You wanted to know which of the 14 crystals of space group Pmm2 has a minimum direct gap of 1.12 eV, within 0.05 eV. Since the minimum direct gap has to be calculated for one candidate at a time, I ran them one after another with PBE+D3(BJ) in CP2K.

From earlier calculations, the formation energy of each candidate is already known, as the table below shows.

| candidate | formation energy (eV/atom) |
|---|---|
| SrZnAsI | −0.7277 |
| SrCaPI | −1.1677 |
| BaSn2PbO6 | −1.7842 |
| CaZnAsI | −0.7325 |
| AlInSbAs | −0.1561 |
| Al4SbAs3 | −0.3156 |
| AlGaSbAs | −0.2091 |
| AlInAsP | −0.3359 |
| Al4As3P | −0.4628 |
| CdPbTeSe | −0.2812 |
| ZnCdTeSe | −0.5327 |
| Cd3HgSe2S2 | −0.4981 |
| CaSn2PbO6 | −1.7304 |
| SrSn2PbO6 | −1.7761 |

Earlier results for crystals of space group Pmm2 show that those with a higher formation energy mostly have a smaller minimum direct gap, and I used this to guide the choice.

To begin with I took AlInSbAs, which gave 0.19 eV. That is too low, so next I took a crystal with a lower formation energy: SrCaPI, whose formation energy is −1.1677 eV/atom. It gave 1.13 eV. That matches 1.12 eV, so this crystal is the one the search was after.